Search over biaxial strain in the (0001) plane for a target volume per atom in HfWSiC (R3m)

This section describes a search for the biaxial strain in the (0001) plane that brings the volume per atom of HfWSiC (R3m) to 14.10 Å³, within a tolerance of 0.02 Å³. All runs used PBEsol in VASP 6.6.1. Only the settings -1.6, -0.8, 0, +0.8 and +1.6 % are accessible in these calculations.

A first run at 0 % gives 14.00 Å³. Our value is too low. We know that stretching a crystal usually gives it more volume, so the next setting to try is +1.6 %, and it yields 14.17 Å³. A straight line through the last two runs reaches the target at about +0.94 %. The nearest available setting is +0.8 %, which gives 14.09 Å³. This meets the target of 14.10 Å³: the run at +0.8 % gives 14.09 Å³. The search needed three runs.